**Searching among crystals of three elements for a given volume per atom**

The search concerns 12 crystals of three elements. The aim is to find one with a volume per atom of 16.22 Å³ ± 0.80 Å³, calculating the candidates one at a time with PBE in VASP 6.6.1. The candidates and their known mean atomic masses are listed here.

| candidate | structure | mean atomic mass (u) |
|---|---|---|
| VPb3N3 | Cmcm | 102 |
| Zr2HfGa | Heusler | 108 |
| SrTiO3 | Imma | 37 |
| NbSiN2 | I4_1/amd | 37 |
| La2V6Co11 | R-3m | 65 |
| BaMgF4 | R-3m | 40 |
| B2PN | Cm | 17 |
| Ag5Pb2O6 | P-31m | 81 |
| ZnCd3Te4 | P3m1 | 114 |
| SrSnSe2 | Fd-3m | 91 |
| V5Cd2C3 | R-3m | 52 |
| TaCu2Ru | P4/mmm | 102 |

The choice is guided by earlier results for crystals of three elements. In these, a higher mean atomic mass mostly accompanies a larger volume per atom.

The search starts with La2V6Co11, which gives 13.65 Å³.

Since the value is too low, the search moves to a higher mean atomic mass. Ag5Pb2O6, with 81 u, gives 15.89 Å³.

The result matches the target of 16.22 Å³ within the tolerance. This crystal is the one looked for.